We search for the shear strain between [110] and [001] that brings the mean nearest-neighbour distance of Ga4Sb2AsP (P-4m2) to 2.523 Å. The tolerance is 0.001 Å. All runs use PBE in VASP 6.6.1. Calculations can be done for 0, +1.12, +2.25 and +3.38 % and for no other setting.

At 0 %, the first run yields 2.531 Å. The first run at an extreme setting gave a value that was too high. This leaves settings on one side only. We therefore try +1.12 %. The result is 2.527 Å.

The last two runs, joined by a straight line, hit the target near +2.2 %. The closest available setting is +2.25 %, which gives 2.523 Å. The tolerance is met, so the search ends. It took three runs in total.